The question was what pressure brings the mean nearest-neighbour distance of HfSn2S6 (C2/m) to 2.5501 Å, give or take 0.0020 Å. I searched for the answer with rev-vdW-DF2 in CP2K 2026.2. Of all the settings, only 0, 1.5, 3, 4.5 and 6 GPa are open to me for runs.

I started at 0 GPa and got 2.5850 Å. The last result was too high, and since pressure usually brings the atoms closer together, 3 GPa was the sensible next setting. That run gave 2.5664 Å. The last two runs, joined by a straight line, point to about 5.6 GPa. I went with 6 GPa, the closest I could do, which gave 2.5502 Å. That falls within the tolerance, so I did not need further runs. It took three runs in all.